We seek the thickness of a hydrogen-capped film with (110) faces at which SiC (zinc blende) has a minimum direct gap of 1.798 eV. A deviation of 0.060 eV is accepted. The minimum direct gap is calculated with PBEsol, using VASP 6.6.1. Only the settings 4.6, 7.7, 10.8 and 13.9 Å can be computed. Values between them are not available.

The first setting is 7.7 Å. It gives 2.066 eV. This is too high. One run does not show which way to go. A second run is therefore made at 4.6 Å. It gives 2.749 eV. This step took us in the wrong direction. A run at 13.9 Å, on the other side, gives 1.625 eV. Between 7.7 Å and 13.9 Å the value must pass the target. The setting 10.8 Å lies in that interval. It gives 1.780 eV. That value falls within the tolerance, and the search stops here.